Finding a crystal with a target volume per atom among crystals that contain bromine

The aim is to find, among 8 crystals that contain bromine, one with a volume per atom of 29.59 Å³ to within 0.80 Å³. I compute the volume per atom for one candidate at a time using LDA in SIESTA. For guidance, the table below gives the known mean atomic mass of each candidate.

```
candidate           mean atomic mass (u)
SbBrO (P4/nmm)                     72.55
Sb2PBrO (P4/nmm)                   74.08
SnPbPBr (P2/m)                    109.20
Rb2SrSnIBr5 (Pmmm)                 90.37
Sr2IBr3 (P-6m2)                    90.31
Rb2TeBr6 (Fm-3m)                   86.44
NbPBr (P-6m2)                      67.93
Rb3Ge3I6Br2Cl (Cm)                 95.40
```

Since earlier results for crystals that contain bromine mostly pair a higher mean atomic mass with a larger volume per atom, I use the mean atomic mass to pick which candidate to try.

1. I begin with Sb2PBrO and find a volume per atom of 21.36 Å³.
2. Too low. A crystal with a higher mean atomic mass comes next, namely Sr2IBr3 at 90.31 u, which gives 44.87 Å³.
3. Too high. A crystal with a lower mean atomic mass comes next, namely Rb2TeBr6 at 86.44 u, which gives 31.43 Å³.

I conclude the search after three runs without finding the wanted crystal. The search rule, together with the computed values, places the required mean atomic mass between 74.08 u and 86.44 u, and none of the candidates not yet tried lies there. Of all results, the value for Rb2TeBr6, 31.43 Å³, came closest.